Search among crystals of two elements for a target extinction coefficient at 589 nm

The question was which of 12 crystals of two elements had an extinction coefficient at 589 nm of 2.04, within 0.10. It was answered by r2SCAN+rVV10 calculations in VASP 6.6.1, one candidate after another.

Before the search, the band gap of each candidate was already known from earlier calculations:

| candidate | structure | band gap (eV) |
|---|---|---|
| Se2C | P6_3/mmc | 0.00 |
| AuCl3 | P2_1/c | 1.38 |
| Se2C | CdI2 type | 0.00 |
| TaPt | CsCl type | 0.00 |
| SnS2 | P6_3mc | 1.56 |
| SnS | Cmcm | 0.30 |
| TiPt | CsCl type | 0.00 |
| Se2C | Cmce | 2.02 |
| ZrS2 | CdI2 type | 1.17 |
| Mg2C3 | Pnnm | 1.93 |
| V2O3 | R-3c | 0.00 |
| WSe2 | P6_3/mmc | 1.12 |

Among crystals of two elements, a larger band gap mostly went with a lower extinction coefficient at 589 nm in earlier results, and the search made use of this.

First, Mg2C3 was calculated, giving 0.00. Being too low, this pointed to a crystal with a smaller band gap. The choice was SnS, with 0.30 eV, and it gave 1.69. The result was below the target, and the next candidate was chosen with a smaller band gap. This was Se2C (P6_3/mmc) (0.00 eV), which gave 2.00. This crystal satisfied the target within the tolerance, and no further candidates were checked.